Target: a minimum direct gap of 1.107 eV, within 0.100 eV. Candidates: 14 crystals of three elements. Method: AM05 in SIESTA, one candidate per run. The crystal structures were relaxed beforehand with LDA. For each candidate, the mean atomic mass is known in advance. The table lists it.

| candidate | structure | mean atomic mass (u) |
|---|---|---|
| AgGaS2 | I-42d | 60.4 |
| MgSiP2 | Pna2_1 | 28.6 |
| MgZnSe2 | P6_3mc | 61.9 |
| GaAlAs2 | Cm | 61.6 |
| Si3SnO8 | Cmmm | 27.6 |
| Sc2Si2O7 | C2/m | 23.5 |
| Ga3As2P | P3m1 | 65.0 |
| HfSi3O8 | C2/m | 32.6 |
| Li2HfO3 | C2/m | 40.1 |
| MgSiN2 | Pna2_1 | 20.1 |
| Fe3RuC4 | R3 | 39.6 |
| Rb3TaO8 | I-42m | 47.1 |
| Al3As2P | P3m1 | 43.6 |
| ZrHfO4 | Pmmn | 55.6 |

The choice of the next candidate follows a trend from earlier results for crystals of three elements: where the mean atomic mass is higher, the minimum direct gap is mostly smaller. First, Al3As2P is calculated. Result: 2.134 eV. The result exceeds the target. Next comes ZrHfO4, whose mean atomic mass is higher at 55.6 u. Result: 4.152 eV. With ZrHfO4, the value moved away from the target instead of toward it. The mean atomic mass is only a rough guide. The search proceeds. Since the value is above the target, the search moves to a higher mean atomic mass. Ga3As2P, at 65.0 u, yields 1.069 eV. The search ends with this crystal.